This section describes a search for the biaxial strain in the (010) plane that brings the mean nearest-neighbour distance of Sc2ZrAs2S2 (Pmmm) to 2.5547 Å, within a tolerance of 0.0050 Å. All runs used PBEsol in Quantum ESPRESSO. Runs could be performed only at -3, -1.5, 0, +1.5 and +3 %.

The search begins at 0 %, with a result of 2.5901 Å. Our value is too high. We know that stretching a crystal usually moves its atoms apart, so the next setting to try is −1.5 %, and it yields 2.5534 Å. The result falls within the tolerance, which completes the search after two runs. Between the runs, an interpolated estimate for exactly 2.5547 Å is about −1.45 %.